Crystals of space group P-6m2 screened by Debye temperature

Starting from 14 crystals of space group P-6m2, candidates were calculated one by one with PET-OMat-S in UPET to find one with a Debye temperature of 360.47 K, within 20.00 K. For each candidate, the mean nearest-neighbour distance from earlier calculations is given here.

| candidate | mean nearest-neighbour distance (Å) |
|---|---|
| TiMn6Al3As3 | 2.534 |
| MgMn6Ge3Sn3 | 2.638 |
| ZrTi6CrC4 | 2.244 |
| GaIn5N6 | 2.161 |
| NbW2CN2 | 2.205 |
| Mg4As2Te | 2.605 |
| LaInGe | 2.926 |
| MgNi4Ge | 2.403 |
| CoCuRu2 | 2.549 |
| ZrVN2 | 2.144 |
| AlWC2 | 2.034 |
| Co5Ni2SiGe3 | 2.334 |
| ZrMn6Al3As3 | 2.559 |
| HfW5N6 | 2.177 |

Candidates were chosen using a trend seen in earlier results for crystals of space group P-6m2, where a larger mean nearest-neighbour distance mostly came with a lower Debye temperature.

1. First, ZrVN2 was calculated, giving 620.72 K.
2. The value exceeded the target, so the search moved to a larger mean nearest-neighbour distance, taking MgMn6Ge3Sn3 (2.638 Å). It gave 347.55 K.

This crystal met the target of 360.47 K and was therefore the one sought.